## Selection of crystals of space group P4mm by volume per atom

Question: which of 14 crystals of space group P4mm has a volume per atom of 31.85 Å³, within 0.70 Å³? Method: vdW-DF-cx in SIESTA 5.4.2, one candidate per run.

The table below gives the known mean atomic mass of every candidate.

| candidate | mean atomic mass (u) |
|---|---|
| ZnSnS2 | 62.1 |
| CsInBrCl | 90.8 |
| ZnSnTe2 | 109.8 |
| CuSn3O4 | 60.5 |
| HgSnS2 | 95.9 |
| MgSnS2 | 51.8 |
| ZrTiPb2O6 | 64.9 |
| WMoO6 | 47.0 |
| KInBrCl | 67.3 |
| Ni3Ag3Sn2 | 92.1 |
| PbTiO3 | 60.6 |
| ZnSnSe2 | 85.5 |
| NaInBrCl | 63.3 |
| LiNbO3 | 29.6 |

Within crystals of space group P4mm, the volume per atom is mostly larger where the mean atomic mass is higher. Earlier results show this trend. It guides which candidate comes next.

The first candidate is KInBrCl. Its volume per atom comes out at 28.73 Å³.

Too low. CsInBrCl is chosen next for its higher mean atomic mass of 90.8 u. The result is 32.11 Å³.

This is within tolerance. The search ends with CsInBrCl, at 32.11 Å³, after two runs.